**Search among crystals that contain gallium for a given Debye temperature**

Sought among 12 crystals that contain gallium: a Debye temperature of 256.07 K, within 30.00 K. Candidates are calculated one at a time with PET-MAD-S 1.6+D3(BJ) in UPET.

Known mean nearest-neighbour distances of the candidates, taken from earlier calculations, are listed below.

```
candidate      structure  mean nearest-neighbour distance (Å)
AlGa3TlN5            R3m                               1.9446
Zn2GaCuS4          I-42m                               2.2918
Ga3In3Sb2P4           Cm                               2.4481
Ga6In6Sb9AsP2         P1                               2.5580
AlGa3In2AsP5          P1                               2.3935
AlGaIn2Sb4         I-42m                               2.7021
AlGaIn6Sb6P2        Imm2                               2.6019
Ga2InSb3            Imm2                               2.6670
Al2GaBN4           I-42m                               1.7183
GaBN2              P-4m2                               1.6997
GaAlAs2             P3m1                               2.4442
V4AlGaBi2O16          P1                               1.7996
```

The search is guided by earlier results for crystals that contain gallium: where the mean nearest-neighbour distance is larger, the Debye temperature is mostly lower.

1. Candidate 1 is AlGaIn6Sb6P2, with a Debye temperature of 220.15 K.
2. Since the result falls short, the next pick has a smaller mean nearest-neighbour distance: Ga6In6Sb9AsP2 at 2.5580 Å, yielding 237.98 K.

This crystal is the one looked for, and the search ends here.